Runs with rVV10 in the unnamed plane-wave code are used to find a crystal with a mean nearest-neighbour distance of 2.764 Å, within 0.050 Å. There are 10 crystals of space group Pm to choose from, and they are calculated one at a time. The table below lists the known mean atomic mass of each candidate.

| candidate | mean atomic mass (u) |
|---|---|
| Ge4Sn4TeSe7 | 90 |
| ZnGeSn2O4 | 55 |
| Nb2WMoSe4S4 | 76 |
| HgSnTeSe | 131 |
| CrMoSe6 | 78 |
| Ge2SnPbS4 | 75 |
| GeSnTeSe | 99 |
| Mo3TeO12 | 38 |
| CrMo3O12 | 33 |
| Pb4Te2SeS | 149 |

Within crystals of space group Pm, the mean nearest-neighbour distance is mostly larger where the mean atomic mass is higher. This rule from earlier results directs the search.

1. The search starts with Nb2WMoSe4S4. The result is 2.496 Å.
2. The value is below the target. The next candidate should have a higher mean atomic mass. Ge4Sn4TeSe7 has 90 u, and it gives 2.718 Å.

This value is close enough to the target. No further crystal is checked.